The task is to find, among 12 crystals that contain oxygen, a crystal whose band gap is 2.910 eV to within 0.200 eV. Each candidate is calculated in turn with PBE+D3(BJ), using GPAW 26.7.0. All calculations start from structures that were relaxed with PBEsol in a previous step.

To guide the choice, the table below lists the mean atomic mass of each candidate, which is already known.

```
candidate,mean atomic mass (u)
Ca2Cd2SO3 (P4/mmm),48.1
KLi2AsO4 (I-42m),24.0
Mg3CdO4 (Pm-3m),31.2
Sb2PClO (P4/nmm),65.2
Ag3O4 (P2_1/c),55.4
MgZn4O5 (P3m1),36.6
SrSnO3 (Imma),50.9
SiO2 (I4_1/amd),20.0
Na2ZnSnO4 (P1),36.8
Mg2Zn3CdO6 (P3m1),37.8
Mg2Zn3O5 (Cm),32.5
Si3GeO8 (Fmm2),23.7
```

The choice of candidates is guided by earlier results for crystals that contain oxygen, in which a higher mean atomic mass mostly comes with a smaller band gap.

Our first choice is Ag3O4. Its band gap is 0.000 eV. Since we are below the target, the next candidate should have a lower mean atomic mass. We choose Mg3CdO4, whose mean atomic mass is 31.2 u, and get 1.154 eV. The result lies below the target. Following the rule of thumb, we pick a crystal whose mean atomic mass is lower, namely SiO2 (20.0 u), and obtain 5.890 eV. A straight line through the last two results puts the target at a mean atomic mass of about 27.0 u. Of the candidates left, KLi2AsO4 is closest, at 24.0 u. It gives 4.345 eV. At this point the search comes to an end without finding the crystal it was meant to find. What we have learned so far, together with the guiding rule, narrows the expected mean atomic mass to the range from 24.0 u to 31.2 u, but no candidate left untried has a value in that range. Of all the crystals computed, KLi2AsO4 came closest, with 4.345 eV.